## Data on ZrN (rock salt): density versus biaxial strain in the (111) plane

The aim here is to find the biaxial strain in the (111) plane at which the density of ZrN (rock salt) reaches 7.460 g/cm³ within 0.010 g/cm³, using AM05 calculations in VASP. Runs are available at -2.4, -1.6, -0.8 and 0 % and at no other settings, which means the setting in question can only be one of these.

A first calculation at 0 % yields 7.420 g/cm³. It is known that stretching a crystal usually lowers its density. With the current value too low, this pointed the search toward -0.8 %, and the run there gave 7.483 g/cm³. Although 7.460 g/cm³ falls between the results of the adjacent settings -0.8 % and 0 %, neither lies within the tolerance, so the search ends without a match. The best available setting is -0.8 %, giving 7.483 g/cm³, and interpolating linearly between the two results gives about -0.51 %.